The goal is to find, among 10 crystals that contain bromine, one with a bulk modulus of 31.87 GPa to within 2.00 GPa. We compute the bulk modulus candidate by candidate, using PBEsol in VASP 6.6.1.

We can write down the mean nearest-neighbour distance for each candidate, since earlier calculations already give it:

```
candidate	structure	mean nearest-neighbour distance (Å)
Rb2SnBr6	Fm-3m	2.8706
NaLi5Br2Cl4	C2/m	2.5120
Cu2BrCl	Pmc2_1	2.3153
CuBr	zinc blende	2.4206
Cs2BrCl	R-3m	3.4974
In2BrCl	R-3m	3.1636
Cs2InAgBrCl5	I4mm	2.7875
CsGeBrCl2	P4/mmm	2.8525
Au4BrN	P-43m	2.0594
CsScBrCl2	P4/mmm	2.7784
```

Earlier results for crystals that contain bromine show that those with a larger mean nearest-neighbour distance mostly have a lower bulk modulus, so we use that to choose.

Starting with Au4BrN, we get a bulk modulus of 78.00 GPa. The value is too high. A crystal with a larger mean nearest-neighbour distance is taken next, Rb2SnBr6 (2.8706 Å), and gives 12.85 GPa. Taking a straight line through the last two results, the target lands at a mean nearest-neighbour distance near 2.6338 Å, so we try NaLi5Br2Cl4, at 2.5120 Å, and get 30.49 GPa. So this is the crystal we were looking for.